Objective: one of 11 crystals of the CdI2 type with a density of 6.6 g/cm³, to within 0.1 g/cm³. Method: r2SCAN+rVV10 in VASP 6.6.1, one candidate per run.

The following table lists the known mean atomic mass of each candidate.

| candidate | mean atomic mass (u) |
|---|---|
| ZrS2 | 52 |
| GeI2 | 109 |
| RhTe2 | 119 |
| HfO2 | 70 |
| PdSe2 | 88 |
| PtSe2 | 118 |
| HfSe2 | 112 |
| NiSe2 | 72 |
| HfS2 | 81 |
| CrSe2 | 70 |
| HfTe2 | 145 |

Candidates are ordered using a trend found earlier for crystals of the CdI2 type, in which a higher mean atomic mass mostly goes with a higher density. The first calculation, for PtSe2, yields 9.2 g/cm³. Since the result is too high, the next candidate has a lower mean atomic mass. NiSe2, with 72 u, gives 6.6 g/cm³. As this result lies within tolerance of the target value, this crystal is the one sought.